## Worked example: searching crystals of two elements for a target maximum zone-centre phonon frequency without LO shift

The task: among 10 crystals of two elements, find one with a maximum zone-centre phonon frequency without LO shift of 698.1 cm⁻¹, give or take 30.0 cm⁻¹. Each candidate is calculated separately with CHGNet 0.3.0, using the chgnet package. We already know the mean atomic mass of every candidate, as listed below.

| candidate | structure | mean atomic mass (u) |
|---|---|---|
| TiGe | zinc blende | 60 |
| NiS | NiAs type | 45 |
| ZrRu | CsCl type | 96 |
| Si3C | P3m1 | 24 |
| TiO2 | rutile | 27 |
| LaB6 | Pm-3m | 29 |
| TiCl2 | fluorite | 40 |
| TiF2 | fluorite | 29 |
| HfSi2 | Fddd | 78 |
| NiW | P4/mmm | 121 |

Among crystals of two elements, a higher mean atomic mass has mostly gone with a lower maximum zone-centre phonon frequency without LO shift in earlier results, which tells us where to look. Our first calculation is for TiF2, and it gives a maximum zone-centre phonon frequency without LO shift of 222.7 cm⁻¹. Being below the target, the result points to a lower mean atomic mass. For Si3C (mean atomic mass 24 u), the calculation gave 679.2 cm⁻¹. That matches the target of 698.1 cm⁻¹, so the search ends with this crystal.